The task: among 13 crystals that contain barium, find a crystal with a bulk modulus of 112 GPa, within 5 GPa. MACE with MACE-MPA-0 calculates one candidate after another.

The table below lists the formation energy of every candidate, taken from earlier calculations.

```
candidate,structure,formation energy (eV/atom)
BaCd3Te4,Pm-3m,-0.5385
Ba2SrHf3O9,P-3m1,-3.5240
Ba2NbBiO6,P4/mmm,-2.4737
BaNi2AsP,Cmme,-0.7239
BaCd3O4,Pm-3m,-1.3474
BaBe3O4,P-62c,-2.8283
Ba2LaInCu2O7,Pmm2,-2.0945
Ba2SrCa3Hg4,Pm,-0.4337
BaSrHfNbO6,Pmmm,-3.1941
BaSn2PbO6,P4/mmm,-1.9164
BaSrTiRuO6,P4/nmm,-2.5684
BaCu2GeO4,P-3m1,-1.1295
Ba2YTaO6,P4/mmm,-3.1825
```

The choice follows a trend from earlier results for crystals that contain barium: those with a higher formation energy mostly have a lower bulk modulus.

The first candidate, BaSrTiRuO6, gives 164 GPa.

Since the value is too high, we choose BaCd3O4, with a higher formation energy of -1.3474 eV/atom. The calculation gives 109 GPa.

So the search ends here, with the crystal it looks for.